The target is a change in volume per atom of −5.629 % for CdS (wurtzite), within 0.300 %, and the setting to be found is the pressure. All runs use LDA in GPAW. Calculations can be run only at the following settings: 1.5, 3, 4.5 and 6 GPa.

The search begins at 1.5 GPa. The result is −2.042 %. The starting setting sat at the edge of what is available, and the value it produced is too high. That leaves only settings on one side. Running 4.5 GPa next gives −5.574 %. The value falls within the tolerance of the target, which completes the search in two runs.